### Progress report: strain along [100] under uniaxial stress and the band gap of ScTaO4 (I-4m2)

The aim of this search is the strain along [100] under uniaxial stress that brings the band gap of ScTaO4 (I-4m2) to 4.298 eV within 0.010 eV. All runs use HSE06 in VASP 6.6.1. For the structures I used geometries previously relaxed with r2SCAN. My runs are restricted to -3, -1.5, 0, +1.5 and +3 %.

My first calculation was at +3 %. The result is 4.071 eV. First run: extreme setting, value too low. Remaining settings lie on one side. Run at +1.5 % gives 4.119 eV.

Drawing a straight line through the last two results, I estimate the target at roughly -4.1 %. I ran the closest available setting, -3 %, and got 4.300 eV. Since this is within the tolerance, no further runs were needed.